Search for the number of layers that yields a specified band gap in SnO (P4/nmm)

For SnO (P4/nmm), the number of layers is sought at which a band gap of 3.5 eV is obtained, with a tolerance of 0.2 eV. All runs were carried out with r2SCAN+rVV10 in VASP. Prior to these calculations, all structures had been relaxed with r2SCAN+D3(BJ). The settings accessible to the calculations are restricted to 1, 2, 3 and 4 layers.

The search is started at 4 layers, which yields 0.4 eV. With the first run placed at the extreme setting and its value too low, all remaining candidates lay on one side. Of these, 3 layers was calculated next and yielded 0.6 eV. The previous step went in the right direction but not far enough. The next calculation is therefore performed further on, at 2 layers, and gives 1.2 eV. The target has not yet been reached in the direction taken, and the search is continued at 1 layer, where 3.4 eV is obtained. The result therefore agrees with the target of 3.5 eV within the tolerance, so no further runs were made. In total, four runs were required.

A complete list of the runs, arranged in the sequence in which they were carried out, is given in the table below.

```
layers  band gap (eV)
4                 0.4
3                 0.6
2                 1.2
1                 3.4
```